Here the search is over 11 crystals of two elements for a volume per atom of 24.1 Å³, allowing 0.6 Å³. The calculations are done one at a time with vdW-DF-C09 in SIESTA. As a guide, the mean atomic mass of all candidates is listed here.

```
candidate     structure  mean atomic mass (u)
Li2Te      antifluorite                 47.16
ZrO2           fluorite                 41.07
MgO           rock salt                 20.15
AlIr          CsCl type                109.60
SiGe3               R3m                 61.49
In2Se3            P-3m1                 93.31
SnS           rock salt                 75.38
GaN         zinc blende                 41.87
CdO           rock salt                 64.20
CuO           rock salt                 39.77
BP             wurtzite                 20.89
```

Earlier results for crystals of two elements suggest that a higher mean atomic mass usually goes with a larger volume per atom, and we use that to guide the choice.

1. First up is In2Se3, and its volume per atom is 25.8 Å³.
2. This is too high. Going to a lower mean atomic mass leads to SnS, at 75.38 u, which gives 24.4 Å³.

With this result the crystal counts as a match for 24.1 Å³, and no further candidates need to be checked.